We sought the pressure at which the minimum direct gap of GeTe (R3m) reaches 0.703 eV, within 0.009 eV, using PBE calculations in GPAW 26.7.0. Runs are available at 0, 0.5, 1 and 2 GPa and at no other settings.

We began at 0 GPa, which yields 0.748 eV. Since the first run was made at an extreme setting and the value obtained was too high, the remaining settings all lie on one side. Of these, 0.5 GPa is the next, and it gives 0.707 eV. This meets the target within the tolerance, and the search is therefore complete.